**Finding the share of Y replaced by Sc that gives YCu (CsCl type) the wanted Debye temperature**

The goal is a Debye temperature of 334.3 K for YCu (CsCl type), within 4.0 K. We change the share of Y replaced by Sc and calculate the Debye temperature with PET-OMAD-S, using UPET 0.3.1. Pick the setting from this list: 0, 25, 50, 75 and 100 %. Other values cannot be run.

Run 1 is at 100 %. We get 357.1 K. The first setting was at the edge of the range. Its result is too high. The remaining settings all lie on one side of it. Next comes 75 %, which gives 332.7 K.

This lies within the tolerance. The search took two runs. An interpolation between the runs puts exactly 334.3 K at about 76.6 %.